The question addressed here is which pressure brings the minimum direct gap of MoH3F3 (R3m) to 3.497 eV, to within 0.006 eV, and it is answered by a series of r2SCAN+rVV10 calculations with VASP 6.6.1. The setup permits computations at 0, 4, 8 and 12 GPa, and no further settings are included in the series.

At 0 GPa, the starting point of the search, the result is 3.443 eV.

With the first run placed at the outermost setting and its result below the target, every remaining candidate lies on one side. The next step is 4 GPa, and it gives 3.498 eV.

With this value inside the tolerance, the search is complete after two runs.